# Selecting from crystals that contain silver by their maximum zone-centre phonon frequencies without LO shift

Among 9 crystals that contain silver, the task is to identify a crystal whose maximum zone-centre phonon frequency without LO shift equals 218.4 cm⁻¹ within 10.0 cm⁻¹. Each candidate in turn is calculated with MACE-MPA-0 in MACE 0.3.16. The table below lists the candidates together with their mean atomic mass, which is already known.

| candidate | mean atomic mass (u) |
|---|---|
| ZnAg2SiSe4 (I-4) | 78.14 |
| TiAgPd2 (Pmmn) | 92.14 |
| NbCoAgRh (Pmmm) | 90.65 |
| AgBiO2 (C2/c) | 87.21 |
| Cd2AgH3O (P4/mmm) | 50.24 |
| AlAgSeS (R3m) | 61.47 |
| AgSnTeSe (R3m) | 108.29 |
| TaAlCoAg (F-43m) | 93.68 |
| Na3Ag3P2 (Pmmm) | 56.82 |

The choice was guided by a trend seen in earlier results for crystals that contain silver, namely that a higher mean atomic mass mostly comes with a lower maximum zone-centre phonon frequency without LO shift.

1. The first candidate is Na3Ag3P2, and its maximum zone-centre phonon frequency without LO shift comes out as 455.2 cm⁻¹.
2. The value exceeds the target, and the search therefore moves to a higher mean atomic mass. For ZnAg2SiSe4, with a mean atomic mass of 78.14 u, the result is 359.9 cm⁻¹.
3. Since the result lies above the target, the next candidate should have a higher mean atomic mass. This is TiAgPd2, with 92.14 u, and its calculation gives 215.5 cm⁻¹.

With this result the search is complete: this crystal is the one that was looked for, and it took three runs to find it.